This section determines the biaxial strain in the (0001) plane that brings the density of CrFeO3 (R-3) to 5.01 g/cm³, to within 0.01 g/cm³, using PET-OMat-S as implemented in UPET. Calculations are available only at the settings -2, -1, 0, +1 and +2 %.

The search begins at -2 %, where the result is 5.06 g/cm³. The value so far is too high. Since stretching a crystal usually lowers its density, the next run used -1 %, which gave 5.01 g/cm³. Since this value is within the tolerance of the target value, no further runs are needed.